Target surface energy: candidates from films that contain cadmium

Aim: find among 8 films that contain cadmium one whose surface energy is 0.35 J/m², within 0.03 J/m². Candidates are run one by one with AM05 in SIESTA 5.4.2. The mean nearest-neighbour distance of each candidate is known from earlier calculations:

```
candidate,crystal structure,film,mean nearest-neighbour distance (Å)
Cd2SeS(100),Pmn2_1,4.3 Å,2.50
Zn3Cd2S5(11-20),R3m,5.9 Å,2.34
CdHgTeSe(11-20),R3m,8.9 Å,2.67
HgCdTe2(11-20),P3m1,9.2 Å,2.78
Cd3TeSeS(010),Cm,4.3 Å,2.55
MgCd2HgSe4(010),Cm,4.3 Å,2.58
Cd2NF(11-20),R-3m,6.9 Å,2.27
CaCdAu2(110),Heusler,4.9 Å,2.88
```

Among films that contain cadmium, a larger mean nearest-neighbour distance has mostly gone with a lower surface energy in earlier results. The search uses this as a guide.

1. We begin with CdHgTeSe(11-20). Its surface energy is calculated as 0.21 J/m².
2. Since that is too low, Cd3TeSeS(010) is run next for its smaller mean nearest-neighbour distance (2.55 Å). It gives 0.24 J/m².
3. Below target, hence a candidate with a smaller mean nearest-neighbour distance: Cd2SeS(100), with 2.50 Å, giving 0.31 J/m².
4. The value falls short, so we pick Zn3Cd2S5(11-20), with a smaller mean nearest-neighbour distance of 2.34 Å. Result: 0.44 J/m².

Stopping here. The target was 0.35 J/m², and the results together with the guiding rule put the mean nearest-neighbour distance between 2.34 Å and 2.50 Å. No candidate still to be tried falls within that window. The nearest we got was Cd2SeS(100)'s value of 0.31 J/m².